At which biaxial strain in the (001) plane does Mg3ZnO4 (C2/m) reach a band gap of 4.907 eV, within 0.010 eV? Runs with mBJ in VASP answer this. The crystal structures used here had been relaxed with PBE. The available settings are 0, +0.5, +1 and +1.5 %, and no others can be run.

The first calculation, at +0.5 %, returns 4.873 eV.

Below target. One run does not show which way to go, so 0 % is tried next: 4.936 eV.

The target of 4.907 eV is bracketed by the neighbouring settings 0 % and +0.5 %, yet both results miss the tolerance. The nearer one is 0 %, giving 4.936 eV. A straight line between them reaches 4.907 eV at about +0.23 %. No available setting meets the target.